# Adjusting the share of Sb replaced by As to reach a target lattice parameter a in InSb (zinc blende)

For InSb (zinc blende), a lattice parameter a of 6.20 Å is wanted, with a tolerance of 0.02 Å. The share of Sb replaced by As is changed from run to run, and the lattice parameter a is calculated each time with PBE in Quantum ESPRESSO 7.5. Calculations can be run only at the following settings: 0, 25, 50, 75 and 100 %.

At 0 %, the first run gives 6.63 Å. A value that is too high was found at the first setting, which lies at the edge of the available range. All remaining candidates are on one side of it. 25 % is therefore chosen, and the result is 6.52 Å. The next setting is found with a straight line through the last two runs, which meets the target at about 98 %. At 100 %, the nearest setting available, a value of 6.19 Å is obtained. The target is therefore met within the tolerance, and the search ends here after three runs.